Which of 16 crystals that contain iron has a Young's modulus of 337 GPa, within 9 GPa? The Young's modulus is determined for one candidate at a time with SevenNet 0.13.0 using SevenNet-l3i5. Earlier calculations provide the volume per atom for every candidate, as summarised below.

| candidate | volume per atom (Å³) |
|---|---|
| Ga2FeCo (P2_1) | 13.003 |
| AlFe3Ni3Sb (Amm2) | 12.567 |
| FeCoSn2 (P2_1) | 16.235 |
| Al3FeCo2Ni2 (I4mm) | 11.897 |
| FeCoAuPd (Pmmm) | 14.243 |
| MnFe2Co5Pd4 (Pmm2) | 12.869 |
| ScNbFe2Mo2 (Imm2) | 15.578 |
| FeCo2Ni (P-6m2) | 10.672 |
| FeNi3O4 (Pm-3m) | 9.692 |
| Fe3Sb (Cu3Au type) | 13.634 |
| LiAlFe4Se8 (F-43m) | 19.354 |
| Ba2NbFeO6 (P4/mmm) | 14.006 |
| Cr3FeCoMoB4 (Pm) | 9.294 |
| FeCo2Si6 (P-3m1) | 12.899 |
| ScTaFe2 (Heusler) | 14.565 |
| LaFeS3 (cubic perovskite) | 18.550 |

Among crystals that contain iron, earlier results indicate that a larger volume per atom mostly goes together with a lower Young's modulus, which served as a guide in selecting the next candidate. Calculated first, LaFeS3 has a Young's modulus of 76 GPa. Too low a result leads next to Cr3FeCoMoB4, whose volume per atom of 9.294 Å³ is smaller, and the calculation gives 335 GPa. This value matches the target of 337 GPa within the tolerance, so this crystal is the one sought.